**The volume per atom of crystals that contain hafnium and the choice of a suitable crystal**

Using PET-OMAD-S+D3(BJ) in UPET 0.3.1, the volume per atom is calculated for one candidate after another, in order to find which of 11 crystals that contain hafnium reaches 9.8 Å³ within 0.5 Å³.

The mean atomic mass is known for every candidate and is given in the following table.

```
candidate    structure  mean atomic mass (u)
ZrHfGa2P4F2       Imm2                  57.1
HfSnO4           F-43m                  60.2
HfTiPb2O6         I4mm                  73.7
HfTiO4        I4_1/amd                  48.4
Zr3HfPb4S12         Pm                  83.3
Hf2GeN4          I-42d                  69.4
HfSiO4          I4_1md                  45.1
HfGeO4          I4_1/a                  52.5
ZrHf2TiO8         Pmm2                  52.0
Zr2HfTiO8         Cmm2                  44.7
HfTiO4        P2_12_12                  48.4
```

Among crystals that contain hafnium, a higher mean atomic mass has in earlier results mostly gone with a larger volume per atom, and the search is guided accordingly.

The first candidate is HfTiO4 (P2_12_12), whose volume per atom comes out as 10.9 Å³. As the value exceeds the target, the next candidate should have a lower mean atomic mass. This is HfSiO4, at 45.1 u, which gives 10.0 Å³. As this agrees with the target value of 9.8 Å³ within the tolerance, this crystal is the one sought.